# Searching crystals that contain gallium for a wanted band gap

This search covers 10 crystals that contain gallium. The target is a band gap of 1.56 eV, within 0.08 eV. We run PW91 in VASP for one candidate at a time. We did not relax the structures with the same method. The relaxation was done before, with PBE.

Each candidate has a known mean atomic mass. You find it in the following table.

| candidate | structure | mean atomic mass (u) |
|---|---|---|
| V3Ga2Co3N2 | P-4m2 | 49.7 |
| GaAlN2 | Pca2_1 | 31.2 |
| GaIn3O6 | R3 | 51.0 |
| Sc2Ta2GaAs | F222 | 99.4 |
| GaCoAgSb | Pmn2_1 | 89.6 |
| Ga2O3 | C2/m | 37.5 |
| V3Mn3Ga2N2 | P-4m2 | 48.5 |
| Al2GaInN4 | P-4m2 | 36.8 |
| GaW4S8 | F-43m | 81.7 |
| GaN | zinc blende | 41.9 |

We use a trend from earlier results. In crystals that contain gallium, a higher mean atomic mass usually comes with a smaller band gap.

For GaIn3O6, the first candidate, the band gap is 1.17 eV.

Too low. We move to a lower mean atomic mass and choose GaN, whose mean atomic mass is 41.9 u. The result is 1.55 eV.

So this crystal is the one we wanted. We stop.